Which of the films with (100) faces has the wanted electron affinity

The aim is to find, among 11 films with (100) faces, one with an electron affinity of 4.88 eV, within a tolerance of 0.09 eV. The calculations use PBEsol in GPAW and are done one candidate at a time.

Earlier calculations give the band gap for every candidate, as shown in the following table.

| candidate | crystal structure | film | band gap (eV) |
|---|---|---|---|
| SiO2(100) | P2_1 | 13.1 Å | 1.7 |
| TiO2(100) | I4_1/amd | 7.5 Å | 2.4 |
| ZrSiO4(100) | I-4m2 | 5.6 Å | 3.2 |
| HfSnS4(100) | P2_1 | 6.2 Å | 1.5 |
| CuAgS(100) | Cmcm | 3.9 Å | 2.4 |
| SiGe(100) | I-4m2 | 3.9 Å, H-capped | 1.9 |
| Zr4As4C(100) | I4/mmm | 4.6 Å | 0.6 |
| HfGeO4(100) | Cmmm | 9.8 Å | 0.7 |
| K2S3(100) | Cmc2_1 | 3.6 Å | 1.9 |
| Sr2HfSnO6(100) | I4/m | 8.5 Å | 2.5 |
| In2BSb3(100) | Imm2 | 8.4 Å | 0.2 |

In earlier results for films with (100) faces, the electron affinity was mostly smaller when the band gap was larger. The next candidate is chosen with this in mind.

1. We start with CuAgS(100). Its electron affinity is 3.05 eV.
2. Too low. Moving to a smaller band gap, the search takes HfGeO4(100), at 0.7 eV, which returns 6.99 eV.
3. A straight line through the last two results puts the target at a band gap of about 1.6 eV. Of the remaining candidates, SiO2(100) comes nearest (1.7 eV), and it gives 4.79 eV.

This is the crystal we were looking for, and the search ends here.